At what biaxial strain in the (0001) plane does the volume per atom of C (P6_3/mmc) come to 8.54 Å³, within 0.02 Å³? The runs below, done with rev-vdW-DF2 in VASP, answer this. Keep in mind that we can run it at -1, -0.5, 0, +0.5 and +1 %, and at no other setting.

The first setting tried was 0 %, and it gave 8.74 Å³. The value so far is too high. Since stretching a crystal usually gives it more volume, the next setting belongs on the side that corrects this, so I tried -1 %, which gives 8.55 Å³. This result is close enough to 8.54 Å³, so no further runs are needed. The search took two runs in total.